### ZrPtSi (Pnma): setting the mean nearest-neighbour distance by shear strain between [001] and [010]

The task is to find the shear strain between [001] and [010] at which the mean nearest-neighbour distance of ZrPtSi (Pnma) reaches 2.573 Å, within 0.002 Å. We answer this with optB88-vdW calculations in SIESTA. The available settings are 0, +1.8, +3.6 and +5.4 %. Nothing in between can be computed.

At 0 %, our first calculation gives 2.599 Å.

The first run used the setting at one end of the range, and its result was already too high. That leaves only the settings on one side, so the next run uses +3.6 %, which gives 2.573 Å. This value is close enough to the target, and we stop after two runs.